Which of these 10 crystals that contain strontium has an effective electron mass of 0.39 mₑ, within 0.01 mₑ? The effective electron mass is calculated with vdW-DF-C09 in SIESTA 5.4.2, one candidate at a time. Earlier calculations have already provided the minimum direct gap for all candidates. They are:

<table>
<tr><th>candidate</th><th>minimum direct gap (eV)</th></tr>
<tr><td>BaSrCl2F2 (R-3m)</td><td>3.77</td></tr>
<tr><td>SrZrSnPbO6 (P4/mmm)</td><td>1.93</td></tr>
<tr><td>Sr2HfTiO6 (C2/m)</td><td>2.73</td></tr>
<tr><td>BaSrTi2O6 (Pm)</td><td>2.21</td></tr>
<tr><td>Ba2SrSn3O9 (Cmmm)</td><td>0.65</td></tr>
<tr><td>BaSrZrTiO6 (Pmm2)</td><td>2.46</td></tr>
<tr><td>Sr2SiO4 (I4/mmm)</td><td>4.68</td></tr>
<tr><td>SrTi2SnO6 (P4/mmm)</td><td>1.69</td></tr>
<tr><td>Sr2TiSnO6 (P4/mmm)</td><td>2.36</td></tr>
<tr><td>Sr2PbO4 (I4/mmm)</td><td>1.41</td></tr>
</table>

Since earlier results for crystals that contain strontium show a larger minimum direct gap mostly going with a larger effective electron mass, the search follows that pattern when choosing candidates.

Starting with SrTi2SnO6, we get 0.59 mₑ. Too high. We move to a smaller minimum direct gap and try Ba2SrSn3O9 (0.65 eV), which gives 0.12 mₑ. Going by a linear estimate through the last two results, the target needs a minimum direct gap of about 1.25 eV. Next is Sr2PbO4, closest at 1.41 eV, which gives 0.39 mₑ. That matches the target of 0.39 mₑ, so the search ends here.